**Search over strain along [110] under uniaxial stress for a target mean nearest-neighbour distance in BAs (zinc blende)**

At what strain along [110] under uniaxial stress does the mean nearest-neighbour distance of BAs (zinc blende) come to 2.0857 Å, within 0.0010 Å? To answer this, we ran calculations with optB88-vdW in CP2K 2026.2 at a sequence of settings. Only the settings -2.25, -1.5, -0.75 and 0 % were available for runs, and no values between them have been computed.

At 0 %, the first calculation returned 2.0929 Å.
Since stretching a crystal usually moves its atoms apart, and the value found so far was too high, the search shifted to -0.75 %, where the result was 2.0853 Å.
The run at -0.75 % gave 2.0853 Å, which satisfies the target of 2.0857 Å. In total the search took two runs.
The runs suggest, by interpolation, that the precise value of 2.0857 Å would be obtained at around -0.711 %.